**Which of the single layers has the ionisation energy we want**

I used PBE0@PBE in GPAW to find which of 11 single layers reaches an ionisation energy of 7.25 eV. The tolerance was 0.07 eV, and each run covered one candidate. I took structures that had already been relaxed with r2SCAN.

Each candidate's band gap is known from earlier calculations, as follows:

<table>
<tr><th>candidate</th><th>band gap (eV)</th></tr>
<tr><td>BaSb2Te4</td><td>1.86</td></tr>
<tr><td>PbI2</td><td>3.95</td></tr>
<tr><td>AlGaTe2</td><td>2.64</td></tr>
<tr><td>BaBi2Te4</td><td>2.23</td></tr>
<tr><td>Cd2Br3Cl</td><td>5.26</td></tr>
<tr><td>Al3Se2S</td><td>3.38</td></tr>
<tr><td>Cd2I2BrCl</td><td>4.21</td></tr>
<tr><td>InS</td><td>3.25</td></tr>
<tr><td>PtSnS4</td><td>2.78</td></tr>
<tr><td>Sn3BiSb5Te12</td><td>1.48</td></tr>
<tr><td>Bi2Te3</td><td>2.09</td></tr>
</table>

I went by a trend seen in earlier results for single layers. Those with a larger band gap mostly have a higher ionisation energy.

The first candidate is Cd2Br3Cl. Its ionisation energy comes out as 8.50 eV. That is too high. So the next candidate has a smaller band gap: Al3Se2S, at 3.38 eV. It gives 6.72 eV. A straight line through the last two results puts the target at a band gap of about 3.94 eV. PbI2 comes nearest among those left, at 3.95 eV. It gives 7.29 eV. So this is the crystal that meets 7.25 eV.